The question is which of 13 crystals of four elements has an elastic constant C33 within 10.0 GPa of 172.7 GPa. Calculations with MACE-MPA-0 in MACE are made for one candidate after another. Earlier calculations provide the mean nearest-neighbour distance of the candidates. The following table summarises them.

```
candidate,structure,mean nearest-neighbour distance (Å)
Sr3Hf2TaO9,P4/mmm,2.215
Nb2MoCN2,P-6m2,2.208
Y2GaTlO6,R3,2.106
V2MnCoBi2,R3m,2.472
Ga4GeSb2Te,I-42m,2.560
CaCu2SnSe4,I-4,2.519
CaCd2PbO4,P4/mmm,2.316
TiGaNiCu,P4mm,2.558
CeGaNi2As,I4mm,2.532
Mg4Si3SnN8,P3m1,1.846
NiIr2Mo2Si4,P3m1,2.392
In4CdAs4Te,R3m,2.698
Hf12CoAgBi4,P-62m,2.826
```

Earlier results for crystals of four elements point to a relation between mean nearest-neighbour distance and elastic constant C33. A larger mean nearest-neighbour distance mostly comes with a lower elastic constant C33. The search is guided by this relation. Beginning with CaCu2SnSe4, the calculated elastic constant C33 is 52.3 GPa. A result that is too low calls for a smaller mean nearest-neighbour distance. The candidate CaCd2PbO4 has 2.316 Å. It yields 114.8 GPa. A straight line through the last two points indicates a mean nearest-neighbour distance of about 2.128 Å, and Y2GaTlO6, whose mean nearest-neighbour distance of 2.106 Å is the nearest among the rest, returns 168.6 GPa. With this result, the target of 172.7 GPa is met within the tolerance. The crystal sought has thus been found.